The target is a band gap of 3.810 eV, with a tolerance of 0.090 eV, among 11 crystals that contain aluminium. Each candidate is calculated separately with LDA in GPAW. These runs start from structures that had already been relaxed with r2SCAN.

The mean atomic mass is already known for every candidate and is listed below.

```json
[
  {"candidate": "AlCuO2", "structure": "P6_3/mmc", "mean atomic mass (u)": 31},
  {"candidate": "ZnAlInO4", "structure": "Imma", "mean atomic mass (u)": 39},
  {"candidate": "AlHgSbS", "structure": "R3m", "mean atomic mass (u)": 95},
  {"candidate": "Al2Ga2Sb3P", "structure": "Amm2", "mean atomic mass (u)": 74},
  {"candidate": "Ti3AlC2", "structure": "P6_3/mmc", "mean atomic mass (u)": 32},
  {"candidate": "NbAlN2", "structure": "P3m1", "mean atomic mass (u)": 37},
  {"candidate": "Al2Ga2SbAs2P", "structure": "C2", "mean atomic mass (u)": 62},
  {"candidate": "NbAlCuRu", "structure": "Pmmm", "mean atomic mass (u)": 71},
  {"candidate": "Al3Ga3SbAs3P2", "structure": "Cm", "mean atomic mass (u)": 58},
  {"candidate": "ScAl3N4", "structure": "Cm", "mean atomic mass (u)": 23},
  {"candidate": "AlB2PN2", "structure": "I-4m2", "mean atomic mass (u)": 18}
]
```

Earlier results for crystals that contain aluminium show that those with a higher mean atomic mass mostly have a smaller band gap. That guides the choice of the next candidate. I started with Al2Ga2SbAs2P and got a band gap of 0.636 eV. That is too low, so the next pick has a lower mean atomic mass: ScAl3N4, with 23 u. It gives 3.760 eV. That result is within the tolerance of the target, so this is the crystal the search was after.